Here the search is over 10 crystals that contain cobalt for a density of 7.00 g/cm³, allowing 0.20 g/cm³. The calculations are done one at a time with LDA in SIESTA 5.4.2. For each candidate, the known mean atomic mass is given in the following table.

```
candidate      structure  mean atomic mass (u)
CoSi2             I4/mmm                    38
CoIr2Si6            Immm                    68
Co3NiSi4              R3                    43
Al2CoPt          Heusler                    77
CoNiPt2Ir4Si8         Cm                    94
CoCu2Sn          Heusler                    76
CoF2              rutile                    32
TiCoSi              Pnma                    45
Co2Ni2Si3Ge           Pm                    49
CdCoSe2              R3m                    82
```

Among crystals that contain cobalt, the earlier results show a trend: a higher mean atomic mass mostly comes with a higher density. This tells us where to look.

I started with CoCu2Sn, whose density comes out as 9.76 g/cm³. This is too high. Going to a lower mean atomic mass leads to Co2Ni2Si3Ge, at 49 u, which gives 7.00 g/cm³. That is within tolerance, so this crystal is the answer to the search.